The goal is a band gap of 2.143 eV, within 0.020 eV, for GaN (wurtzite). The setting to adjust is the pressure, and each run uses WC in Elk. Before these calculations, the structures had been relaxed with another method, PBEsol. The settings that can be run are 0, 4, 8 and 12 GPa, and nothing in between.

Starting at 0 GPa, the result is 1.873 eV.

Since the starting setting was an extreme one and its result came out too low, the search can only move in one direction. Trying 8 GPa gives 2.131 eV. That is close enough to 2.143 eV to lie within the tolerance, so the search stops after two runs.